### The electron affinity across sheets that contain sulfur and the search for a chosen value

Calculations with r2SCAN+rVV10 in VASP 6.6.1 are used to search 11 sheets that contain sulfur for one whose electron affinity comes to 5.32 eV, allowing a deviation of 0.07 eV, with one candidate calculated at a time. Structural relaxation had been performed earlier with PBE, and the resulting crystal structures were used as they were.

Earlier calculations have already provided the band gap for every candidate, and these values are collected below.

\begin{tabular}{lr}
\hline
candidate & band gap (eV) \\
\hline
In2S3 & 1.429 \\
Mo3Se2S4 & 1.692 \\
Hf2Se3S & 1.003 \\
Bi2S3 & 1.370 \\
MoS2 & 1.762 \\
ZrSn3S8 & 1.064 \\
Sb2S3 & 0.893 \\
ZrPb3S8 & 0.220 \\
Mo3Se4S2 & 1.613 \\
WMoS4 & 1.831 \\
MoS3 & 1.343 \\
\hline
\end{tabular}

Earlier results for sheets that contain sulfur show that those with a larger band gap mostly have a smaller electron affinity, and this trend guides the choice of candidates.

The first candidate is WMoS4, and its electron affinity is calculated to be 4.22 eV. Because the value is below the target, MoS3 is tried next, since its band gap of 1.343 eV is smaller. It returns 5.46 eV. A linear estimate from the two latest results gives a band gap of about 1.398 eV for the target, and Bi2S3, which at 1.370 eV comes nearest among the remaining crystals, gives 5.34 eV. The search therefore ends with this crystal, which matches the target of 5.32 eV after three runs.